At which biaxial strain in the (0001) plane does the mean nearest-neighbour distance of Al2PN (R3m) reach 2.007 Å, within 0.001 Å? We answer this with LDA calculations in GPAW. We can only run the calculations at -2.4, -1.2, 0, +1.2 and +2.4 %.

At 0 %, the first result is 2.014 Å. So far the result is too high. We know that stretching a crystal usually moves its atoms apart, so the next run uses −2.4 %. It gives 2.001 Å.

The linear estimate from the last two runs puts the target near −1.3 %. We run at −1.2 %, the closest setting available, and get 2.007 Å. That result is close enough to the target of 2.007 Å, and we stop after three runs.